Using PBEsol in GPAW, we look for the shear strain between [100] and [010] at which the mean nearest-neighbour distance of TaWMoSi6 (Cm) equals 2.607 Å to within 0.002 Å. Keep in mind that calculations are available only at 0, +1.5, +3 and +4.5 %, so the answer has to be one of these settings.

A first run at 0 % gives 2.620 Å. Result of the first run, at an extreme setting: too high. Settings on one side are therefore excluded, and +3 % is run next. It gives 2.592 Å. From the last two runs, a linear estimate gives roughly +1.4 %. The closest available choice is +1.5 %, where we find 2.608 Å. The target is met within the tolerance, and the search is complete.